Finding the biaxial strain in the (001) plane at which KNaGeF6 (F-43m) reaches a target maximum zone-centre phonon frequency without LO shift

The maximum zone-centre phonon frequency without LO shift of KNaGeF6 (F-43m) depends on the biaxial strain in the (001) plane. Runs with PBE in VASP 6.6.1 are used to find where it comes to 587.80 cm⁻¹, within 0.50 cm⁻¹. Runs can only be done at -1.5, -1, -0.5 and 0 %. Nothing in between is available.

We start at -0.5 % and obtain 584.84 cm⁻¹. Too low so far, and one run alone gives no direction. At 0 %, the second run yields 582.30 cm⁻¹. The linear estimate from the last two runs puts the target near -1.08 %. We run at -1 %, the closest setting, and obtain 587.91 cm⁻¹. The target of 587.80 cm⁻¹ is met within the tolerance, and the search finishes after three runs.